From 8 crystals of space group P-3m1, a crystal with a Fermi velocity of 3.173 ×10⁵ m/s, within 0.300 ×10⁵ m/s, was sought. Each candidate was calculated individually with PBEsol in VASP.

For all candidates, the mean atomic mass had been determined previously. The values are listed below.

| candidate | mean atomic mass (u) |
|---|---|
| TiCuS2 | 44 |
| NaAuO2 | 63 |
| TiGe | 60 |
| In3Ag | 113 |
| TiNbN2 | 42 |
| Ag2AuSn | 133 |
| AlAuSn2 | 115 |
| MnNiTe2 | 92 |

For crystals of space group P-3m1, previous results indicated that a higher mean atomic mass was mostly accompanied by a higher Fermi velocity. This trend was used to choose the next candidate.

The initial candidate, In3Ag, gave a Fermi velocity of 10.381 ×10⁵ m/s. The value was above the target. A crystal with a lower mean atomic mass, TiNbN2 at 42 u, was calculated next and yielded 3.030 ×10⁵ m/s. This crystal was therefore the one sought, and the search ended.